**Finding the right share of Cd replaced by Zn for the lattice parameter a of Cd2TeSe (P3m1)**

We looked for the share of Cd replaced by Zn that brings the lattice parameter a of Cd2TeSe (P3m1) to 4.42 Å, with a tolerance of 0.01 Å, using Stillinger-Weber in LAMMPS 22 Jul 2025. Our choice was restricted to the settings we could actually run, which were 0, 33.3, 50, 83.3 and 100 %.

The first run, at 83.3 %, gives 4.20 Å.

Since this is too low and we do not yet know which way the value changes, we also ran 50 %, which gives 4.29 Å.

From a straight line through the last two runs we expect the target at about 2 %. The nearest setting is 0 %, giving 4.42 Å.

That is within the tolerance, so the search stops here.